The task was to find a crystal with a formation energy of 0.445 eV/atom, within 0.100 eV/atom, among 16 crystals that contain vanadium. Calculations used PBE in VASP 6.6.1, one crystal after another.

Each candidate had a volume per atom from previous calculations. These values are listed below.

```
candidate,structure,volume per atom (Å³)
VWN2,P-3m1,9.5
Nb2VRu5B2,P4/mbm,12.9
TaVC,P3m1,12.5
VWB4,P-6m2,8.8
VCoN2,R-3m,8.5
V3Al2Cd6Fe2,I-43m,17.6
ZrTi2VO8,Cmm2,11.1
Hf2VN3,I4/mmm,11.0
TaVSe5,Pmn2_1,34.9
TiV4CuBi2,I4/mcm,17.0
ErVO4,I-4m2,13.6
Sr2V3Ir,P6_3/mmc,23.6
V4Ni2C,Fd-3m,11.6
YVCoAu,Amm2,19.2
VFeSb,half-Heusler,16.2
NbV2C3,P-3m1,9.8
```

For crystals that contain vanadium, earlier data linked volume per atom and formation energy. A larger volume per atom mostly came with a higher formation energy. That guided which candidate we tried.

1. The search began with NbV2C3, which gave -0.496 eV/atom.
2. The value fell short, so we moved to a larger volume per atom. TiV4CuBi2, at 17.0 Å³, gave 0.256 eV/atom.
3. Fitting a straight line to the last two results gave a volume per atom of about 18.8 Å³. The next run was on YVCoAu, with 19.2 Å³. The value was -0.055 eV/atom.
4. YVCoAu moved the result away from the target, contrary to the rule. Other things besides volume per atom mattered. The search went on. As the result falls short of the target, the next candidate should have a larger volume per atom. Sr2V3Ir, with 23.6 Å³, yields 0.380 eV/atom.

This was the crystal we were looking for. The search stopped.